For K4Sb3 (Cmcm), which share of Sb replaced by P brings the lattice parameter a to 5.3744 Å, within 0.0200 Å? We calculate it with PET-MAD-S 1.6, using UPET. The available runs are at 0, 16.7, 66.7, 83.3 and 100 % only.

Run one, at 66.7 %: 5.1107 Å. Too low, and with a single point the direction is unclear. A second run at 16.7 % gives 5.3882 Å. That is within the tolerance, so the search stops here. For exactly 5.3744 Å, interpolation gives a setting of about 19.2 %.